Among 13 crystals of space group I4/mmm, one is to be found whose longitudinal speed of sound equals 5.310 km/s within a tolerance of 0.200 km/s. The candidates are calculated one after another, with PET-OMat-S in UPET. For all candidates, the mean atomic mass is known in advance. The values are as follows.

```
candidate,mean atomic mass (u)
Ni2Pd,74.6
Li3BrCl2,28.6
Ta2Cu3,110.5
Ti2NiSi6,35.9
TaAl3,65.5
Ti2NbCN2,38.1
ZrRu2Si2,69.9
CoNi4Si10,38.3
Na3AuCl4,51.0
BaAg2Se2,102.2
Ba2Ca3As2O2,64.1
LaMnPb2,152.1
Co5Ni4,58.8
```

Among crystals of space group I4/mmm, a higher mean atomic mass has mostly been found to go with a lower longitudinal speed of sound. The choice of candidates is guided accordingly. For Ti2NiSi6, taken first, the longitudinal speed of sound comes out as 7.852 km/s. Since the result exceeds the target, the next candidate should have a higher mean atomic mass. Ni2Pd is chosen (74.6 u), and 5.326 km/s is obtained. This crystal is therefore the one sought, and the search is ended.